### Share of C replaced by Ge as a handle on the transverse speed of sound of C (diamond)

So, for C (diamond), we're looking for the share of C replaced by Ge where the transverse speed of sound comes out at 12.143 km/s, within 0.500 km/s. Each run is a PBEsol calculation in GPAW. Our options for the calculation are 0, 25, 50, 87.5 and 100 %. Any answer has to be one of these.

We start at 50 % and get 5.062 km/s. The result is too low. To find out which way to go, we need a second point, taken at 100 %, and it comes out at 3.002 km/s. We stepped away from the target there. On the other side, at 25 %, the result is 6.616 km/s. We moved toward the target but fell short. Continuing in the same direction to 0 % gives 12.192 km/s. Here the result is inside the tolerance, and the search is done after four runs. An interpolation between the runs gives about 0.2 % as the setting for exactly 12.143 km/s.